# Tuning the in-plane stress of Si2Ge (I-4m2) by biaxial strain in the (001) plane

Target: an in-plane stress of 0.544 GPa for Si2Ge (I-4m2), within 0.100 GPa. Setting varied: biaxial strain in the (001) plane. Method: MACE-MPA-0 in MACE. Only the settings -1, -0.5, +0.5 and +1 % can be used here, so any value in between has to be judged from these runs.

Starting at −1 %, we obtain −1.209 GPa.

The current value is too low, and more stretching needs more tensile stress. This points to +0.5 % as the next setting. The run gives 0.591 GPa. This falls inside the tolerance, so no further runs are needed. In total the search took two runs.